Searching crystals of space group P4/mmm for a chosen effective electron mass

This entry searches 14 crystals of space group P4/mmm for an effective electron mass of 0.42 mₑ. A deviation of 0.01 mₑ is accepted. Each candidate is calculated in turn with PBE in VASP.

The table below lists one value per candidate. That value is the band gap, taken from earlier calculations.

| candidate | band gap (eV) |
|---|---|
| LiZr2AsO6 | 0.460 |
| K2SnPbBr6 | 1.040 |
| NaSnBr2Cl | 0.497 |
| TaInSn2O6 | 1.580 |
| K2ClF | 4.956 |
| RbHf2AlO6 | 2.396 |
| Na5AuSO2 | 1.974 |
| LuAl2BiO6 | 2.790 |
| Sr3Zr2HfO9 | 3.378 |
| CaZr2SnS6 | 0.480 |
| CsNaF2 | 3.950 |
| CsKF2 | 4.970 |
| YSc2InN4 | 0.336 |
| CsRbF2 | 5.086 |

For crystals of space group P4/mmm, the band gap and the effective electron mass tend to rise together. A larger band gap usually means a larger effective electron mass. The search uses this pattern.

First, CaZr2SnS6 is calculated. It gives 0.25 mₑ. A result that is too low calls for a larger band gap. The candidate LuAl2BiO6 has 2.790 eV. It yields 0.42 mₑ. This crystal is the one that was looked for.